## Adjusting the minimum direct gap of W2MoO9 (Cmmm) by biaxial strain in the (001) plane

Calculations with PBEsol in VASP 6.6.1 are carried out at several settings of biaxial strain in the (001) plane in order to determine where the minimum direct gap of W2MoO9 (Cmmm) reaches 0.996 eV, within 0.006 eV. The set of admissible settings is restricted to -2.25, -1.5, -0.75 and 0 %.

An initial calculation at -1.5 % yields 1.081 eV.
Being above the target, this result calls for a second run to show the direction of change. At -0.75 %, the value is 1.042 eV.
The straight line through the two latest results crosses the target at about +0.13 %. Accordingly, the next run is made at 0 %, the closest available setting. It gives 0.997 eV.
This result is within the tolerance, and the search ends after three runs.